This section identifies a crystal among 12 crystals of space group P4mm whose band gap equals 1.050 eV within 0.090 eV. Each candidate is calculated in turn with vdW-DF-C09 in SIESTA 5.4.2.

For each candidate, the volume per atom is known from earlier calculations, as the following table shows.

```
candidate  volume per atom (Å³)
MgSnO2                   16.837
Cu2GeSnO4                13.307
CuSn5O6                  16.541
PbTiO3                   12.254
K2Mg2SbP                 27.817
MgTiO3                   12.067
ZrHfPb2O6                14.299
TiSnPb2O6                13.311
Rb2Mg2SbP                29.632
GeSnO2                   15.789
HfTiPb2O6                13.241
BaTiO3                   12.748
```

The choice of candidates follows a trend seen in earlier results for crystals of space group P4mm. In these, a larger volume per atom usually comes with a smaller band gap.

The first candidate is MgTiO3, whose band gap comes out at 2.666 eV. To bring the value down, we move to K2Mg2SbP, which has a larger volume per atom (27.817 Å³). Its result is 1.176 eV. A straight line through the last two results puts the target at a volume per atom of about 29.149 Å³. Of the remaining candidates, Rb2Mg2SbP comes closest (29.632 Å³) and gives 1.078 eV. The crystal thus meets the target of 1.050 eV, and no further candidate is needed.